At which pressure does the density of LiBr (rock salt) reach 3.60 g/cm³, within 0.07 g/cm³? This is determined here through PBEsol calculations in VASP 6.6.1. Calculations are available only at the following settings: 0, 5, 10, 15 and 20 GPa.

Starting at 20 GPa, the value obtained is 5.08 g/cm³.

At this stage the result is too high. It is known that pressure raises the density. The search therefore moves to 10 GPa, where the value is 4.52 g/cm³.

The change was in the right direction but insufficient. Continuing to 5 GPa yields 4.15 g/cm³.

A straight line through the last two runs reaches the target at about −2.4 GPa. The nearest available setting, 0 GPa, gives 3.64 g/cm³.

This meets the target within the tolerance. The search concludes after four runs.